Here I determine, with PET-OMat-S calculations in UPET 0.3.1, the biaxial strain in the (110) plane at which ReO3 (ReO3 type) has a minimum optical phonon frequency of 322.29 cm⁻¹ within 2.00 cm⁻¹. I can give results for 0, +0.5, +1 and +1.5 % only, since these are the settings at which runs are possible.

The run at 0 % comes first and gives 349.95 cm⁻¹.

At the extreme setting used first, the computed value is too high. The remaining settings lie on a single side, and +0.5 % is taken next. It gives 337.28 cm⁻¹.

A linear estimate from the last two runs puts the target near +1.09 %, so I run at +1 %, the closest available setting. It gives 323.32 cm⁻¹.

This falls within the tolerance, so I ended the search.